At what biaxial strain in the (11-20) plane does the volume per atom of ZnCdTeSe (P3m1) reach 29.981 Å³, within 0.040 Å³? To be settled by PBE calculations in GPAW. Only 0, +0.75, +1.5 and +2.25 % can be run, and nothing else is available.

At 0 % the result is 29.444 Å³.
The result is too low, and stretching a crystal usually gives it more volume. Moved to +1.5 % accordingly, which gives 29.965 Å³.
That meets the target of 29.981 Å³ within tolerance. No further runs needed.